# Crystals that contain scandium screened for a target formation energy

This memo describes a search among 10 crystals that contain scandium for a crystal whose formation energy is -2.929 eV/atom, within 0.060 eV/atom. Each candidate is calculated in turn with PBEsol in VASP 6.6.1.

From earlier calculations, the volume per atom is already known for each candidate. The values are as follows.

| candidate | structure | volume per atom (Å³) |
|---|---|---|
| ScPb2BiO6 | Pmm2 | 14.5 |
| ScAl4Ga2InP8 | Pm | 21.5 |
| Sc8AlInN10 | P4/m | 11.1 |
| YScAl2N4 | P4mm | 10.9 |
| Sc3TiAl2O9 | P4/mmm | 10.1 |
| Sc5AlN6 | C2/m | 10.8 |
| Sc2AlGaN4 | P4/mmm | 10.2 |
| ScCd | CsCl type | 21.2 |
| ScPb2SbO6 | P4/mmm | 13.3 |
| Sc2BC2 | I4/mmm | 11.6 |

Since earlier results for crystals that contain scandium mostly pair a larger volume per atom with a higher formation energy, the volume per atom of each candidate serves as a guide to its formation energy.

We start with Sc2BC2, which gives -0.615 eV/atom. The result is above the target. We therefore move to a crystal with a smaller volume per atom, namely Sc3TiAl2O9 (10.1 Å³), which gives -2.944 eV/atom. This is the crystal the search was looking for.